Aim of this experiment: find the share of Pt replaced by Pd that brings the lattice parameter b of CoCuPt2 (Pmmm) to 3.572 Å (tolerance 0.001 Å). Method: PBEsol, as implemented in the unnamed plane-wave code. The runs can only be carried out at the following settings: 0, 6.25, 12.5 and 25 %.

The first run, at 0 %, gives 3.584 Å.

The first run used a setting at one end of the available range, and its result came out too high. Only settings on one side are left to try, so the next run uses 12.5 %. It gives 3.578 Å.

A straight line through the two latest points gives about 25.0 %. We run the nearest available setting, 25 %, and get 3.573 Å.

With this, the target of 3.572 Å is met within the tolerance, and the search stops.